The question for Mg3B5C (Amm2) is at which biaxial strain in the (010) plane its volume per atom reaches 9.235 Å³, within 0.040 Å³. We answer it with PBE calculations in GPAW. The available settings are -2.4, -1.2, 0, +1.2 and +2.4 %, and any answer must come from this list.

Our first calculation was done at -1.2 %. It gives 9.018 Å³. Our current value was too low. Physics helps here: stretching a crystal usually gives it more volume. That fixes the side of the next setting, +1.2 %, and the run there gave 9.409 Å³.

A linear estimate from the two most recent runs gives about +0.1 %. The nearest available setting is 0 %, which yields 9.213 Å³. This lies close enough to the target value of 9.235 Å³, so no further runs are needed.